Crystals that contain boron selected by their density of states near the Fermi level

We ask which of 10 crystals that contain boron has a density of states near the Fermi level of 0.458 states/eV per atom, within 0.008 states/eV per atom. The density of states near the Fermi level is calculated with vdW-DF3-opt2 in Quantum ESPRESSO, one candidate at a time.

The known mean atomic mass of each candidate is shown below.

```
candidate        mean atomic mass (u)
V3B2 (P4/mbm)                      35
MoB2 (I4_1/amd)                    39
TaB2 (I4_1/amd)                    68
MgB2 (P6/mmm)                      15
NbB2 (I4_1/amd)                    38
BP (NiAs type)                     21
VB (Cmcm)                          31
AlB2 (P6/mmm)                      16
BP (rock salt)                     21
MoB (Cmcm)                         53
```

For crystals that contain boron, earlier results indicate that the density of states near the Fermi level is mostly higher where the mean atomic mass is higher. This relation helps in choosing which candidate to try. Starting with V3B2, we obtain a density of states near the Fermi level of 0.368 states/eV per atom. This is too low, so a crystal with a higher mean atomic mass is chosen next: MoB2, with a mean atomic mass of 39 u. It gives 0.438 states/eV per atom. That falls short of the target, which points to a higher mean atomic mass. The next candidate is MoB (53 u), and it yields 0.453 states/eV per atom. The search thus ends with this crystal, which matches the target of 0.458 states/eV per atom within the tolerance. In total it took three runs.